For Cd2SeS (P3m1), which share of Se replaced by Te gives a band gap of 0.96 eV? A result within 0.04 eV counts. We find out with HSE03 in the unnamed code. The structures used here come from an earlier relaxation with PBE. Pick from 0, 33.3, 66.7 and 100 %. Those are the only settings we can run.

We start at 33.3 %. The result is 1.24 eV.

This is above the target. One point alone shows no direction, so we add a run at 66.7 %. It gives 0.98 eV. The search ends here, after two runs, since this result meets the target within the tolerance.